**Searching among crystals that contain indium for a chosen elastic constant C11**

The search here runs through 12 crystals that contain indium, looking for an elastic constant C11 of 45 GPa within 3 GPa. Each candidate is calculated in turn with PBE, using GPAW. For every candidate, the mean nearest-neighbour distance is known from previous calculations:

```
candidate,mean nearest-neighbour distance (Å)
LiIn (CsCl type),2.9358
In2BP3 (I-4m2),2.3278
InCu (P4/mmm),2.8710
InAs (Pa-3),2.6465
AlIn2As2P (P3m1),2.5345
AlIn2As3 (P3m1),2.5714
InCuTe2 (P3m1),2.6696
Cs2InAgBr6 (Fm-3m),2.9945
YInAg (I4mm),3.0335
ZnIn2Ag (Heusler),3.0476
K2InTl (F-43m),3.5335
In2AsP (R3m),2.6018
```

For crystals that contain indium, earlier calculations suggest that the elastic constant C11 is mostly lower when the mean nearest-neighbour distance is larger. The choice of candidates follows that trend. The first candidate is In2BP3, and its elastic constant C11 comes out as 133 GPa. Above the target, then. Next in line is ZnIn2Ag, chosen for its larger mean nearest-neighbour distance of 3.0476 Å, and it gives 42 GPa. That matches the target of 45 GPa, so this crystal is the one sought.